Dependence of the band gap of WO3 (P4/ncc) on biaxial strain in the (001) plane

The biaxial strain in the (001) plane at which the band gap of WO3 (P4/ncc) reaches 0.9 eV, within 0.1 eV, is determined from LDA calculations performed with GPAW 26.7.0. Prior to these calculations, all structures were relaxed with r2SCAN. The accessible settings were limited to -2, -1, 0 and +1 %, and no intermediate values were considered.

An initial run at 0 % yields 1.1 eV. Since the value is too high and its dependence on the setting is not yet known, a run at +1 % is added, giving 0.9 eV. The target of 0.9 eV is thus met within the tolerance, and no further runs were required.